Here we search for the strain along [010] under uniaxial stress that gives SiGe (Pm) a mean nearest-neighbour distance of 2.4527 Å, within 0.0005 Å. Each run is a calculation with GFN1-xTB in tblite. For this question, the runs are limited to -1.6, -0.8, 0, +0.8 and +1.6 %. Other settings cannot be computed here.

We start at 0 % and get 2.4496 Å. So far the value is too low. Here some physics helps: stretching a crystal usually moves its atoms apart. Following that, we try +1.6 % and get 2.4524 Å. We have hit the target of 2.4527 Å closely enough, so no more runs are needed. In total the search took two runs.